Among 11 crystals of space group Imm2 that contain oxygen, one with a bulk modulus within 9.00 GPa of 122.10 GPa is sought. Calculations are performed with PBEsol in the unnamed code for a single candidate at a time. The candidates and their mean nearest-neighbour distance, as known from earlier calculations, are given in the table below.

```
candidate	mean nearest-neighbour distance (Å)
Sr2Ca2Bi2O	2.7748
Mg2Zn2SiSnO8	1.8751
CsRb5O6	2.1443
MgZn4O5	1.9673
MgZn4S4O	2.1848
Nb2CO	2.2292
Ta2NbWO8	1.9932
Sr2Ca2Sb2O	2.7501
Sr2Ca2As2O	2.6268
LuYAl2O6	1.9481
Mg2Zn2CdO5	1.9954
```

Since earlier results for crystals of space group Imm2 that contain oxygen show a lower bulk modulus mostly where the mean nearest-neighbour distance is larger, the candidates are chosen with this in view. MgZn4O5 is calculated first. Its bulk modulus is 139.25 GPa. This is too high, so a crystal with a larger mean nearest-neighbour distance is taken next. The choice is Mg2Zn2CdO5, with a mean nearest-neighbour distance of 1.9954 Å, and it gives 125.56 GPa. This result matches the target within the tolerance, so the crystal is the one being looked for. The search required two runs.